A target shear modulus among crystals of space group Pm-3m that contain oxygen

We search 13 crystals of space group Pm-3m that contain oxygen for a shear modulus of 16.99 GPa. The tolerance is 0.90 GPa. Candidates are calculated one at a time with SevenNet-0 in SevenNet 0.13.0. The formation energy of every candidate is known from earlier calculations. Here they are.

| candidate | formation energy (eV/atom) |
|---|---|
| Eu3GaO | -1.37 |
| Ca3SnO | -1.67 |
| Sr3InO | -1.40 |
| Ca3GeO | -1.60 |
| Ca3InO | -1.52 |
| Na3AuO | -0.86 |
| BaCa3O | -0.94 |
| Ba3InO | -1.30 |
| Ba3GeO | -1.33 |
| Ba3SiO | -1.21 |
| SrPb3O4 | -1.43 |
| Mg3ZnO4 | -2.39 |
| Sr3PbO4 | -2.32 |

We know something from earlier results. In crystals of space group Pm-3m that contain oxygen, the shear modulus is mostly lower when the formation energy is higher. The search uses this. The search begins with BaCa3O, which gives 8.78 GPa. We are below the target. We pick a crystal with a lower formation energy. That is Ba3InO, with -1.30 eV/atom, and it gives 15.16 GPa. Drawing a straight line through the last two results gives about -1.40 eV/atom for the formation energy. Of those left, Sr3InO (-1.40 eV/atom) is nearest: 23.18 GPa. The linear estimate from the last two results is a formation energy of about -1.32 eV/atom. Among the remaining candidates, Ba3GeO is nearest, with -1.33 eV/atom. The result is 16.37 GPa. This is the crystal we wanted. No further candidates are needed.